**The volume per atom of CsRbCd2F6 (Fm-3m) as a function of strain along [111] under uniaxial stress, with a search for a target value**

For CsRbCd2F6 (Fm-3m), I want the strain along [111] under uniaxial stress that puts the volume per atom at 18.560 Å³, within 0.010 Å³. The runs use PBE in GPAW. My calculations cover -2, -1, 0, +1 and +2 % and nothing else.

My first run is at 0 % and yields 18.446 Å³. The last result was too low. Since stretching a crystal usually gives it more volume, the target lies toward +1 %, and that run gave 18.504 Å³. The last two runs, joined by a straight line, point to about +2.0 %. I take +2 % as the nearest setting and obtain 18.561 Å³. With this, the search is done. The result is within the tolerance, and it took three runs.